Using PET-MAD-S 1.6+D3(BJ) in UPET, we seek the pressure for which the basal-plane lattice thermal conductivity at 300 K of CdSe (wurtzite) comes to 5.43 W/(m K), allowing a tolerance of 0.08 W/(m K). Runs were possible at 0, 0.5, 1 and 1.5 GPa and at no other settings, which limits the question to these points.

At 0 GPa, the initial run gives 6.40 W/(m K). With the first run at a limit of the range and its value too high, the search could move in one direction only. It turned next to 0.5 GPa, and the result was 5.94 W/(m K). A linear estimate from the last two runs points to about 1.05 GPa, so we run at 1 GPa, the closest available setting, and obtain 5.45 W/(m K). The value is therefore acceptable, and the search concludes after three runs in total.